# Finding the biaxial strain in the (0001) plane at which MgCdPI (P3m1) reaches a target density

For MgCdPI (P3m1), the biaxial strain in the (0001) plane is sought at which the density equals 3.993 g/cm³ to within 0.006 g/cm³. The runs use PBE+D3(BJ) in GPAW. Calculations can be done at -1, -0.5, 0, +0.5 and +1 % and at no other setting.

At 0 %, the first run gives 4.024 g/cm³. It is known that stretching a crystal usually lowers its density. With the current value too high, the search continues at +1 %, which yields 3.964 g/cm³. By a linear estimate from the last two runs, the target lies at about +0.52 %. The next run is at +0.5 %, the nearest available setting, and gives 3.993 g/cm³. The result lies close enough to 3.993 g/cm³, so the search stops after three runs.

All runs described in this section are collected in the following table in the order they were carried out.

\begin{tabular}{lr}
\hline
strain (\%) & density (g/cm³) \\
\hline
0 & 4.024 \\
1 & 3.964 \\
0.5 & 3.993 \\
\hline
\end{tabular}